Question: for which biaxial strain in the (010) plane is the volume per atom of Zr2HfTiO8 (Pm) equal to 11.51 Å³, within 0.01 Å³? I settle it with calculations at the MACE-MPA-0 level in MACE 0.3.16. Runs are only possible at -1.5, -1, -0.5 and 0 %.

The first run, at 0 %, gives 11.73 Å³.

-0.5 % is the next setting I try, because the value is too high and stretching a crystal usually gives it more volume. It yields 11.66 Å³.

The straight line through the last two runs crosses the target at about -1.57 %. I therefore calculate at -1.5 %, the nearest setting, which yields 11.51 Å³.

I am now within the tolerance of the target and stop after three runs.